Calculations with PET-MAD-S 1.6 in UPET 0.3.1 were used to determine at which thickness of a film with (11-20) faces the mean nearest-neighbour distance of Si2GeC (R3m) came to 1.986 Å, within 0.002 Å. The calculations were restricted to the settings 3.5, 5.3, 7 and 8.8 Å, and no other values were accessible.

The search began at 5.3 Å, which gave 1.983 Å.

Too low a value had been obtained, and with only one run the direction was unclear. At 7 Å, the second run gave 1.987 Å. This was within the tolerance, and the search ended there.